On the strain along [111] under uniaxial stress required for a target density in ZnSe (zinc blende)

The aim is to find the strain along [111] under uniaxial stress that brings the density of ZnSe (zinc blende) to 5.423 g/cm³ within 0.005 g/cm³, using PBEsol calculations performed in GPAW. The available runs are restricted to the settings -2, -1, 0, +1 and +2 %.

At +2 %, the first run yields 5.317 g/cm³. As the current value is too low and stretching a crystal usually lowers its density, the search moves to 0 %. The result there is 5.371 g/cm³. From the last two runs, a linear estimate puts the target at approximately −1.9 %. The next run is therefore at −2 %, the nearest setting available, and gives 5.425 g/cm³. The result agrees with the target of 5.423 g/cm³ within the tolerance, so no further run is needed.